**Selection of a crystal by minimum direct gap from crystals that contain gallium**

Which of 15 crystals that contain gallium has a minimum direct gap of 2.38 eV, within 0.10 eV? The minimum direct gap is calculated with LAK in VASP, one candidate at a time. The table lists the formation energy of every candidate, taken from earlier calculations.

```
candidate            formation energy (eV/atom)
GaAs (zinc blende)                        −0.49
AlGaInAs3 (P3m1)                          −0.48
AlGaIn2Sb3As (Amm2)                       −0.31
ScGaO3 (R3m)                              −2.75
GaAl3N4 (P-43m)                           −1.36
Ga2InB2P5 (I-4m2)                         −0.21
GaN (zinc blende)                         −0.69
YScGaN3 (P3m1)                            −1.29
GaAlAs2 (P-4m2)                           −0.54
Al2GaN3 (P3m1)                            −1.28
GaInN2 (P-4m2)                            −0.38
GaN (wurtzite)                            −0.70
Sc2Ga2InN5 (R-3m)                         −0.84
GaBAs2 (R3m)                              −0.05
AlGaPN (P3m1)                             −0.59
```

Previous results on crystals that contain gallium indicate that the minimum direct gap is mostly smaller when the formation energy is higher. This trend directs the search.

The first candidate is Ga2InB2P5. Its minimum direct gap comes out as 1.11 eV. Since the value is below the target, the search moves to a lower formation energy. Sc2Ga2InN5, at −0.84 eV/atom, yields 2.79 eV. By a linear estimate, the target corresponds to a formation energy of about −0.69 eV/atom. Among the remaining crystals, GaN (zinc blende) at −0.69 eV/atom is closest. It gives 2.33 eV. This crystal is the one sought, and the search stops after three runs.